The aim is to find, among 9 crystals that contain antimony, one with a Young's modulus of 67.92 GPa (tolerance 1.00 GPa). Candidates are calculated one by one using SevenNet-l3i5+D3(BJ) in SevenNet. The table below lists the mean nearest-neighbour distance of each candidate, taken from earlier calculations.

| candidate | structure | mean nearest-neighbour distance (Å) |
|---|---|---|
| BiSbSe3 | R3m | 2.868 |
| InBi2SbTe4S2 | Pm | 2.870 |
| Al4SbAs3 | P3m1 | 2.487 |
| BiSbTe3 | R3m | 3.063 |
| Al4In4Sb4AsP3 | R3m | 2.501 |
| BiSbS3 | R3m | 2.730 |
| Sb2Te2Se | C2/m | 2.933 |
| AlGaSbAs | R3m | 2.498 |
| Li2SbOF5 | P3_1 | 1.935 |

For crystals that contain antimony, earlier results link a larger mean nearest-neighbour distance to a lower Young's modulus in most cases, so candidates were chosen with this in mind.

First candidate: BiSbTe3, 42.49 GPa. With the result too low, the next choice is AlGaSbAs, which has a smaller mean nearest-neighbour distance (2.498 Å). The calculation gives 67.41 GPa. This crystal meets the target within the tolerance, and the search finished after two runs.